Find one of 11 crystals that contain silicon whose linear thermal expansion coefficient at 300 K is 3.9 ×10⁻⁶/K, within 0.5 ×10⁻⁶/K. You compute the candidates one after another using PET-OMAD-S in UPET 0.3.1. The table below lists the formation energy of each candidate, taken from earlier calculations.

| candidate | structure | formation energy (eV/atom) |
|---|---|---|
| HfWSi | Pnma | -0.662 |
| LuPtSi | Pnma | -1.204 |
| Si4GeC3 | P-43m | 0.165 |
| Hf4SiGe3S4 | I-42m | -1.195 |
| Ti3Ru4Si | Im-3m | -0.820 |
| SiC | P-6m2 | -0.099 |
| SrSi2 | I4_1/amd | -0.428 |
| Al3Ru4Si | Im-3m | -0.694 |
| Ba3Al3SiGe2H3 | R3 | -0.527 |
| Si5Ge | I-4m2 | 0.005 |
| ScSi | Cmcm | -0.914 |

Among crystals that contain silicon, those with a higher formation energy mostly have a smaller linear thermal expansion coefficient at 300 K in earlier results, and this guides our choice.

Ba3Al3SiGe2H3 comes first, with a linear thermal expansion coefficient at 300 K of 14.6 ×10⁻⁶/K. Too high, so you choose Si4GeC3, whose formation energy is higher at 0.165 eV/atom. The calculation gives 1.9 ×10⁻⁶/K. Joining the last two results by a straight line, you expect the target at a formation energy of about 0.056 eV/atom. You pick Si5Ge, at 0.005 eV/atom, and get 2.5 ×10⁻⁶/K. The last two points suggest, on a straight line, a formation energy of roughly -0.368 eV/atom. Among the remaining crystals SrSi2 is closest, at -0.428 eV/atom. Its result is 21.1 ×10⁻⁶/K. A linear estimate from the last two results points to a formation energy near -0.028 eV/atom. The closest remaining candidate is SiC (-0.099 eV/atom), which yields 3.6 ×10⁻⁶/K. That matches the target of 3.9 ×10⁻⁶/K, and the search ends after five runs.